For Mo4Se7S (P3m1), the aim is an effective hole mass of 0.97 mₑ within 0.01 mₑ, reached by varying the biaxial strain in the (0001) plane. The runs use LDA in SIESTA 5.4.2. A relaxation with PBE+D3(BJ) preceded these calculations and supplied the crystal structures. Runs can be carried out at -0.5, 0, +0.5 and +1 %, and at no other setting.

Starting at 0 %, the calculation returns 1.04 mₑ.

This value is too high, and a single run does not show which direction to take, so a second run is made at +1 %. It gives 0.93 mₑ.

The last two runs, joined by a straight line, point to roughly +0.64 %. At +0.5 %, the closest setting that can be used, the result is 0.97 mₑ.

The target of 0.97 mₑ is thereby met within the tolerance, and the search ends after three runs.